Goal: a mean nearest-neighbour distance of 2.444 Å for MnFe2Ni3 (Pmmm), within 0.004 Å, by adjusting the biaxial strain in the (100) plane. All runs use PBEsol in VASP 6.6.1. Runs are possible at -3.6, -2.4, -1.2 and 0 %, and at no settings outside this list.

Starting at 0 %, I get 2.451 Å.

At this point the result was too high. It is known that stretching a crystal usually moves its atoms apart, so the next run used −1.2 % and gave 2.431 Å. This search found no setting within the tolerance. The target, 2.444 Å, lies between the results of the neighbours −1.2 % and 0 %. I keep 0 % as the closest, with 2.451 Å, and a linear estimate between the two gives about −0.4 %.